# Locating a chosen mean nearest-neighbour distance among crystals of two elements

Calculations with optB86b-vdW, carried out in VASP for one candidate after another, are used to find which of 13 crystals of two elements has a mean nearest-neighbour distance of 2.396 Å within 0.030 Å. Each candidate's mean atomic mass is known beforehand and appears in the table below.

| candidate | structure | mean atomic mass (u) |
|---|---|---|
| LiCl | wurtzite | 21.2 |
| CdO | rock salt | 64.2 |
| SnAs | rock salt | 96.8 |
| Ta2W3 | R-3m | 182.7 |
| GeSe2 | CdI2 type | 76.9 |
| ZrZn | CsCl type | 78.3 |
| HfMo2 | cubic Laves | 123.5 |
| InPd | CsCl type | 110.6 |
| BeS | P-3m1 | 20.5 |
| HfO2 | rutile | 70.2 |
| AlGe | Cmmm | 49.8 |
| AlP | zinc blende | 29.0 |
| SiO2 | P6_222 | 20.0 |

For crystals of two elements, earlier results link a higher mean atomic mass to a larger mean nearest-neighbour distance in most cases. The choice of the next candidate follows this rule. A first calculation, for BeS, yields a mean nearest-neighbour distance of 2.091 Å. Below the target as it is, this result calls for a crystal with a higher mean atomic mass. The choice falls on AlGe, with 49.8 u, which gives 2.846 Å. According to a straight line through the two most recent results, the target corresponds to a mean atomic mass of about 32.3 u. Of the crystals not yet calculated, AlP, with 29.0 u, lies nearest, and it gives 2.377 Å. The crystal sought is therefore this one, found within the tolerance of the target after three runs.